# Determination of the share of Cl replaced by I required for a target transverse speed of sound in NaCl (rock salt)

The aim was to identify the share of Cl replaced by I at which NaCl (rock salt) has a transverse speed of sound of 2.4 km/s, within 0.1 km/s. To this end, PBEsol calculations were carried out with VASP. Only the settings 0, 25, 75 and 100 % could be sampled in the calculations.

The search was started at 25 %, where 2.2 km/s was found. A second run at 0 % was made to determine the direction, since the first value was too low. It yielded 2.7 km/s. No setting was found that meets the tolerance. The results for 0 % and 25 %, two neighbouring settings, lie on either side of 2.4 km/s. With 2.2 km/s, 25 % comes closest. Interpolating linearly between the two results gives an estimate of about 15 %.